## Crystals of space group Cmc2_1: which one has the wanted volume per atom

Among 13 crystals of space group Cmc2_1, one with a volume per atom of 7.089 Å³ is sought, within 0.400 Å³. The candidates are calculated one by one with SevenNet-l3i5 in SevenNet. The mean atomic masses of all candidates are known in advance. They are shown below.

\begin{tabular}{lr}
\hline
candidate & mean atomic mass (u) \\
\hline
SiAs2O5 & 32.2 \\
Al3As2P & 43.6 \\
La2SeSO2 & 70.1 \\
NaCuO2 & 29.6 \\
MgTiSnO5 & 33.9 \\
SrMgF4 & 31.3 \\
WP2 & 81.9 \\
AlB2N3 & 15.1 \\
LaTaN2F2 & 64.3 \\
YTaO4 & 55.6 \\
MgZnCdS3 & 49.7 \\
SrMgH4 & 19.3 \\
MoP2 & 52.6 \\
\hline
\end{tabular}

For crystals of space group Cmc2_1, earlier data link mean atomic mass and volume per atom. A higher mean atomic mass mostly comes with a larger volume per atom. The search follows this link.

The search starts with MoP2. The result is 14.920 Å³.

The result is above the target. The next candidate should have a lower mean atomic mass. That is AlB2N3, at 15.1 u, which gives 7.283 Å³.

The search ends with AlB2N3, at 7.283 Å³. It took two runs.